Take 13 crystals that contain rubidium. We look for a volume per atom of 22.5 Å³, with a tolerance of 0.4 Å³. We calculate one crystal after another with PBE+U in VASP 6.6.1.

One thing is known in advance: the mean atomic mass. This table gives it for each candidate.

| candidate | structure | mean atomic mass (u) |
|---|---|---|
| RbHfFeF7 | Cmcm | 45 |
| RbK3VO4 | P-1 | 35 |
| RbK2CoF5 | P4/mbm | 35 |
| RbV3O8 | P2_1/m | 31 |
| Cs2RbGdCl6 | Fm-3m | 72 |
| RbCrF5 | P1 | 33 |
| Rb2NaVO4 | P2_1/m | 39 |
| CsRbVF6 | Cmcm | 43 |
| Rb2Mn2Sb2O7 | Imm2 | 49 |
| Cs4Rb2Mn2O5 | C2/m | 69 |
| RbMnAs3O9 | P-6c2 | 36 |
| RbCoAgO2 | Cccm | 57 |
| Rb6Ni2O5 | P4_2/mnm | 55 |

Earlier results give us a hint for crystals that contain rubidium. Those with a higher mean atomic mass mostly have a larger volume per atom as well. We let this guide the choice.

1. We start with RbCrF5. The result is 16.8 Å³.
2. Below target. We go to RbHfFeF7, with its higher mean atomic mass of 45 u, and get 15.3 Å³.
3. That is a step back. RbHfFeF7 moved away from the target, against the trend. So the mean atomic mass alone does not decide it. We fell short. So we pick Rb6Ni2O5, which has a higher mean atomic mass of 55 u. The result is 22.7 Å³.

This is close enough to 22.5 Å³. So this crystal is the one we wanted.